Finding a match in density of states near the Fermi level among crystals of space group R-3m that contain mercury

The goal is to find, among 13 crystals of space group R-3m that contain mercury, a crystal whose density of states near the Fermi level is 0.722 states/eV per atom to within 0.020 states/eV per atom. The density of states near the Fermi level was computed with r2SCAN in VASP, candidate by candidate. The table below lists the volume per atom of each candidate, as known from earlier calculations.

```
candidate,volume per atom (Å³)
HgZnTe2,25.9
Y4CdAgHg2,25.1
NaHgF2,15.8
Hg4SnS5,21.7
Y4InAgHg2,25.4
YHg,27.9
Hg2SeS,22.5
HgSnSe2,25.2
NaHgBr2,28.5
NaHg,26.4
HgAsSe2,23.2
AlHgO2,11.6
Ac4CdHgGe2,31.4
```

Among crystals of space group R-3m that contain mercury, the earlier data show volume per atom and density of states near the Fermi level mostly rising together: a larger volume per atom usually means a higher density of states near the Fermi level. The choice of candidates follows that. The first calculation is for Hg4SnS5. It gives 0.225 states/eV per atom. Since the result is below the target, I picked a crystal with a larger volume per atom, NaHgBr2 with 28.5 Å³, and got 0.993 states/eV per atom. A straight line through the last two results puts the target at a volume per atom of about 26.1 Å³. Of the candidates left, HgZnTe2 is closest (25.9 Å³), and it gives 0.561 states/eV per atom. Going by a straight line through the last two results, the target sits at roughly 26.9 Å³ in volume per atom. Next is NaHg (26.4 Å³), the closest match left, at 0.419 states/eV per atom. NaHg went in the opposite direction to what the volume per atom suggested, so the volume per atom is only a rough guide. Since the result is below the target, I picked a crystal with a larger volume per atom, YHg with 27.9 Å³, and got 0.716 states/eV per atom. This one meets the target of 0.722 states/eV per atom, so the search ends here after five runs.